To find which of 10 crystals of space group P4/mmm reaches a mean nearest-neighbour distance of 2.5206 Å within 0.0400 Å, we ran PET-OMAD-S calculations in UPET 0.3.1, one candidate at a time. We used the known mean atomic mass of the candidates, listed here.

| candidate | mean atomic mass (u) |
|---|---|
| TiAl2Ru3 | 67.5 |
| RbN3 | 31.9 |
| LiGe2BiO6 | 45.7 |
| TiNb2Al | 65.2 |
| MgPbSe2 | 97.4 |
| LaYN2 | 64.0 |
| CdSnTeSe | 109.4 |
| Rb2AgBiBr6 | 96.7 |
| NbRhIr2 | 145.1 |
| TaRh2Ir | 144.7 |

Earlier results for crystals of space group P4/mmm showed that those with a higher mean atomic mass mostly have a larger mean nearest-neighbour distance. This guided the choice of candidates.

The search began with NbRhIr2. Its mean nearest-neighbour distance was 2.7372 Å. The value was above the target. We moved to a lower mean atomic mass and took CdSnTeSe (109.4 u), which gave 2.9178 Å. The result for CdSnTeSe moved away from the target, against the rule of thumb, so the mean atomic mass was not all that counted. The search went on. Since the result was too high, we chose TiAl2Ru3, with a lower mean atomic mass (67.5 u). Its result was 2.5907 Å. The last two results, on a straight line, pointed to a mean atomic mass of about 58.5 u. Among those left, LaYN2 (64.0 u) was nearest. Its result was 2.5303 Å. So this was the crystal in question, found after four runs.